## A target effective hole mass among crystals that contain antimony

We search 12 crystals that contain antimony for an effective hole mass of 0.552 mₑ, within 0.050 mₑ. Candidates are calculated one by one with r2SCAN+rVV10 in VASP. Before these calculations, each structure was relaxed with rev-vdW-DF2. The table below shows the minimum direct gap of each candidate, as found in earlier calculations.

```
candidate	structure	minimum direct gap (eV)
B2SbN3	P6_3/mcm	0.92
Ge2Sb2S5	P-3m1	0.49
SnBiSbTe4	P2_1/m	0.39
GeSb2Te2S2	R3m	0.60
Sn2BiSb3Te8	Pm	0.30
Ge2SbSe2I3	Cmcm	1.15
ScGe2SbSe5	P3m1	0.75
Ge2Sb2Se2S3	P3m1	0.34
GeBi3SbSe7	P3m1	0.43
SnBiSbTe4	R3m	0.40
ScGe2SbTe5	P3m1	0.35
ScGe2SbS5	P3m1	0.91
```

A guide for crystals that contain antimony: when the minimum direct gap is larger, the effective hole mass is mostly larger. Earlier results show this. The first calculation, for SnBiSbTe4 (P2_1/m), gives an effective hole mass of 0.068 mₑ. The result falls short of the target, so a larger minimum direct gap is needed. B2SbN3 has 0.92 eV and gives 1.304 mₑ. A linear estimate from the last two points gives a minimum direct gap of about 0.60 eV. Of those left, GeSb2Te2S2 comes nearest, with 0.60 eV. It gives 0.238 mₑ. The last two results, joined by a straight line, point to a minimum direct gap of about 0.69 eV. Nearest among the remaining crystals is ScGe2SbSe5, with 0.75 eV. Its result is 0.468 mₑ. With a straight line through the last two results, we expect the target near a minimum direct gap of 0.80 eV. We take ScGe2SbS5 (0.91 eV) and get 0.865 mₑ. This search found nothing. The target was 0.552 mₑ. Read with the search rule, the results so far put the minimum direct gap of the wanted crystal between 0.75 eV and 0.91 eV. No remaining candidate has a minimum direct gap in that range. The nearest result was 0.468 mₑ, for ScGe2SbSe5.